### Determination of the biaxial strain in the (0001) plane required for a target density in CdCl2 (R-3m)

Calculations at the PBE+D3(BJ) level with VASP were used to find the biaxial strain in the (0001) plane for which the density of CdCl2 (R-3m) equals 3.98 g/cm³ to within 0.01 g/cm³. The available settings are restricted to 0, +1, +2 and +3 %.

The search was started at 0 %, where 4.06 g/cm³ was found. The value obtained so far was too high. Since stretching a crystal usually lowers its density, the search moved to +1 %, which gave 4.02 g/cm³.

The target is reached at about +2.0 % according to a straight line through the last two results. At +2 %, the closest available setting, 3.98 g/cm³ was found. Agreement within the tolerance was thereby reached after three runs, and the search was ended.